Finding the share of Sb replaced by Sn that gives GaInSb2 (P3m1) a target lattice parameter a

Here I determine, with MACE-MPA-0 calculations in MACE 0.3.16, the share of Sb replaced by Sn at which GaInSb2 (P3m1) has a lattice parameter a of 4.530 Å within 0.001 Å. My calculations cover 0, 5.56, 12.5 and 25 % and nothing else.

The run at 0 % comes first and gives 4.535 Å. At the extreme setting used first, the computed value is too high. The remaining settings lie on a single side, and 5.56 % is taken next. It gives 4.534 Å. A straight line through the last two runs reaches the target at about 27.8 %. The nearest available setting is 25 %, which gives 4.516 Å. A linear estimate gives about 9.9 %. The nearest setting to that is 12.5 %, where the result is 4.530 Å. That is close enough to the target of 4.530 Å, and the search ends here.